This search determines the strain along [0001] under uniaxial stress that brings the volume per atom of CoPdO2 (R-3m) to 10.15 Å³, within 0.01 Å³. Calculations use PBEsol and are performed in VASP. Runs are available only at the following settings: -2, -1, 0, +1 and +2 %.

At +1 %, the calculated value is 10.11 Å³.

As stretching a crystal usually gives it more volume, a value that is too low indicates on which side to continue. The next run uses +2 % and yields 10.15 Å³.

The result agrees with the target of 10.15 Å³ within the tolerance. The search is complete after two runs.